At what biaxial strain in the (100) plane does the mean nearest-neighbour distance of WMo5 (C2/m) come to 2.693 Å, within 0.003 Å? To find out, calculations were run with r2SCAN in VASP. Calculations are available only at the settings 0, +1, +2 and +3 %.

Starting at 0 %, the calculation produces 2.732 Å. First run: extreme setting, value too high. Only the settings on one side remain, so +2 % comes next. Result: 2.692 Å. With 2.692 Å at +2 %, the target of 2.693 Å is reached, and the search is complete after two runs.